Tuning of the lattice parameter c of Te (P3_221) by share of Te replaced by Sb

At which share of Te replaced by Sb does the lattice parameter c of Te (P3_221) come to 5.828 Å, within 0.002 Å? This is answered by PET-MAD-S 1.6+D3(BJ) calculations carried out in UPET. Only 0, 3.7, 5.56 and 11.11 % are supported as settings for new runs.

At 3.7 %, a value of 5.857 Å is obtained.

Too high. A second run at 11.11 % is needed to establish the direction and gives 5.829 Å.

The target of 5.828 Å is thus met within the tolerance, and the search is concluded after two runs.